Using CP2K 2026.2 and rev-vdW-DF2, the band gap of 9 crystals of two elements is calculated one candidate at a time until a value of 1.76 eV within 0.09 eV is found. All structures had previously been relaxed using rVV10. For every candidate, the mean atomic mass is available in advance, as listed here.

| candidate | mean atomic mass (u) |
|---|---|
| C5F4 (P2_1/c) | 15.1 |
| Nb2O5 (C2/m) | 38.0 |
| GaAs (P6_3/mmc) | 72.3 |
| GaP (P6_3/mmc) | 50.3 |
| Ta2O5 (C2/m) | 63.1 |
| SiP (C2/m) | 29.5 |
| GaN (P6_3/mmc) | 41.9 |
| V2O5 (P-1) | 26.0 |
| PdS2 (Pbca) | 56.8 |

For crystals of two elements, earlier results indicate that the band gap is mostly smaller where the mean atomic mass is higher. Candidates are chosen accordingly.

The first candidate is SiP, with a calculated band gap of 0.93 eV.

As the last value lies below the target, C5F4, with a lower mean atomic mass of 15.1 u, follows. It yields 2.95 eV.

A straight-line estimate through the last two results gives a mean atomic mass of about 23.6 u. The nearest remaining candidate, V2O5 at 26.0 u, yields 1.75 eV.

This result is close enough to 1.76 eV, and the crystal is taken as the one sought. In total, three runs were made.